### A search among crystals with the rock-salt structure for a chosen elastic constant C44

I searched 11 crystals with the rock-salt structure for an elastic constant C44 of 115 GPa, allowing 6 GPa. The calculations were made with optB88-vdW in CP2K, one candidate after another. Earlier calculations provide the volume per atom for all of the candidates, which I list here.

```
candidate  volume per atom (Å³)
CaS                       23.15
YS                        20.94
InN                       13.28
PbSe                      31.00
HfB                       14.12
TiC                       10.21
TaN                       10.67
VC                         9.05
TiB                       11.66
TaAs                      18.45
CdSe                      23.97
```

To choose the next candidate, I relied on earlier results for crystals with the rock-salt structure: those with a larger volume per atom mostly show a lower elastic constant C44.

I began with VC, whose elastic constant C44 came out as 188 GPa.

Since this exceeds the target, I turned to a crystal with a larger volume per atom, namely TaAs (18.45 Å³), and obtained 16 GPa.

A straight line through the last two results puts the target at a volume per atom of about 13.04 Å³. Of the candidates left, InN comes nearest, at 13.28 Å³, and it gave 114 GPa.

The search can stop here, as this crystal matches the target value, 115 GPa.